At which pressure does the mean nearest-neighbour distance of Cs2Pb2Br3Cl3 (P4mm) equal 3.0029 Å, within 0.0030 Å? The question is answered by PBEsol calculations in VASP 6.6.1. The admissible settings for a run are limited to 0, 0.5, 1 and 2 GPa.

The initial run is made at 0 GPa and gives 3.0335 Å. At this stage the result was too high. It is known that pressure usually brings the atoms closer together. Accordingly, the search moved to 0.5 GPa, where the calculated value was 3.0173 Å. A linear estimate from the last two runs places the target near 0.94 GPa. The closest available setting is 1 GPa, which gives 3.0031 Å. This satisfies the tolerance. In total the search comprised three runs.